Target mean nearest-neighbour distance for Sc3In2N5 (R-3m) and the biaxial strain in the (0001) plane that yields it

This entry searches for the biaxial strain in the (0001) plane at which Sc3In2N5 (R-3m) has a mean nearest-neighbour distance of 2.251 Å, within 0.003 Å. All runs use PET-OMAD-S in UPET. Runs are available only at -2.4, -1.2, 0, +1.2 and +2.4 %.

At -1.2 %, the first run gives 2.239 Å. The value so far is too low. Since stretching a crystal usually moves its atoms apart, the next setting is +1.2 %. It gives 2.266 Å. A straight line through the two latest runs meets the target at about -0.1 %. At 0 %, the nearest setting, the run gives 2.252 Å. This meets the target of 2.251 Å. No further runs.